# Tuning the density of NbN (WC type) by biaxial strain in the (0001) plane

Using r2SCAN in VASP, we search for the biaxial strain in the (0001) plane that gives NbN (WC type) a density of 8.79 g/cm³, within 0.03 g/cm³. Calculations were possible only at -4.5, -3, -1.5 and 0 %.

Starting with 0 %, we get 8.17 g/cm³. The value so far is too low. Since stretching a crystal usually lowers its density, the next setting should lie on the side that corrects this, so we try -1.5 %, which gives 8.38 g/cm³. A straight line through the last two runs reaches the target at about -4.4 %. The nearest available setting is -4.5 %, which gives 8.80 g/cm³. Since the result now agrees with the target within the tolerance, no further runs are needed.